### Finding the biaxial strain in the (001) plane that gives ZrHfO4 (P-4m2) a chosen mean nearest-neighbour distance

This section determines the biaxial strain in the (001) plane that brings the mean nearest-neighbour distance of ZrHfO4 (P-4m2) to 2.0973 Å within 0.0020 Å. The calculations use PBEsol in SIESTA 5.4.2. We can run the calculation only at -1.2, 0, +1.2 and +2.4 %.

At 0 %, the starting point, the calculation yields 2.0740 Å. The value so far is too low. Since stretching a crystal usually moves its atoms apart, the next run moves to +1.2 %, which gives 2.0863 Å.

A straight line through the last two runs reaches the target at about +2.3 %. The nearest available setting is +2.4 %, and it gives 2.0980 Å. This lies within the tolerance, and the search ends after three runs.